The question here is at which biaxial strain in the (001) plane the minimum optical phonon frequency of AlP (zinc blende) reaches 427 cm⁻¹, within 1 cm⁻¹. We answer it with PBEsol calculations in VASP 6.6.1. The list of possible settings is short: -2, -1, +1 and +2 %. Nothing outside that list can be run.

Starting at −1 %, we get 438 cm⁻¹.

That is too high, and from one run we can't tell which way to go. So we try −2 % as well, which gives 441 cm⁻¹.

A straight line through the two most recent points crosses the target at about +2.7 %. Running at the nearest setting, +2 %, gives 420 cm⁻¹.

The linear estimate from the last two runs is about +0.7 %. We take +1 %, the nearest setting we have, which gives 427 cm⁻¹.

This is close enough to 427 cm⁻¹, and we can stop after four runs.

For reference, the table collects all of those runs in sequence.

| strain (%) | min. optical phonon at Γ (cm⁻¹) |
|---|---|
| −1 | 438 |
| −2 | 441 |
| 2 | 420 |
| 1 | 427 |